# Progress on finding the pressure that gives ReMoS4 (P-6m2) the wanted mean nearest-neighbour distance

For ReMoS4 (P-6m2) we set out to find the pressure at which its mean nearest-neighbour distance reaches 2.3953 Å, within 0.0005 Å, by calculation with PBE+D3(BJ) in GPAW 26.7.0. The calculations could only be carried out at 0, 1, 2 and 4 GPa, so the answer has to be read from these settings.

A first run at 4 GPa yielded 2.3873 Å. The value obtained so far was too low, and since pressure usually brings the atoms closer together, the search moved to 1 GPa, which gave 2.3952 Å. That is close enough to the target of 2.3953 Å, and no further runs were needed.